Here is our question. Which of 8 crystals that contain germanium has a minimum direct gap of 2.64 eV, within 0.20 eV? We calculate the minimum direct gap for one candidate at a time, using optB86b-vdW in VASP 6.6.1. All structures had been relaxed in advance. That relaxation used r2SCAN, a different method.

We already know the mean atomic mass of each candidate. They are shown in the table below.

```
candidate   structure  mean atomic mass (u)
Si3Ge3N8         Imm2                  29.6
Si2GeSnO8        Cmm2                  31.3
Ge2SnTe3           Cm                 107.8
Si3Ge          Pmn2_1                  39.2
Ge2PbTe2Se         Cm                 114.4
Si3GeO8            P1                  23.7
HfGeO4         I4_1/a                  52.5
Ge2SeS         P4/nmm                  64.1
```

The mean atomic mass is a good guide here. For crystals that contain germanium, earlier results show that a higher mean atomic mass mostly means a smaller minimum direct gap. We choose candidates with this in mind.

1. Our first choice is Si3Ge. For it we obtain 0.41 eV.
2. The result is below what we want. We turn to Si3GeO8, which has a lower mean atomic mass of 23.7 u. Its calculation gives 5.01 eV.
3. A linear estimate from the last two results places the target near a mean atomic mass of 31.7 u. The closest remaining candidate is Si2GeSnO8, at 31.3 u, giving 2.60 eV.

This is the crystal we were looking for. The search stops here.